# A search over biaxial strain in the (001) plane for a chosen mean nearest-neighbour distance of Li2Se (antifluorite)

Calculations with LDA in GPAW were used to determine at which biaxial strain in the (001) plane the mean nearest-neighbour distance of Li2Se (antifluorite) came to 2.551 Å, within 0.001 Å. Only the settings 0, +0.5, +1 and +1.5 % were available for the runs.

Starting at 0 %, the first result was 2.545 Å. The value so far was too low. Since stretching a crystal usually moves its atoms apart, the next run used +0.5 %, which gave 2.551 Å. The search was therefore finished, having reached 2.551 Å within the tolerance.